At which biaxial strain in the (001) plane does the strain normal to the plane of W (bcc) reach −1.2 %, to within 0.2 %? Calculations with r2SCAN in the unnamed plane-wave code are used to find out. The choice of settings is limited to -3, -1.5, +1.5 and +3 %, and no further values can be calculated.

A first calculation at +3 % yields −2.0 %. The value so far is too low. Since a crystal that is stretched in a plane usually gets thinner across it, the next setting to try is +1.5 %, which gives −1.1 %.

The value lies inside the tolerance, so the search finishes with two runs. An interpolation between the runs puts the point of exactly −1.2 % at roughly +1.67 %.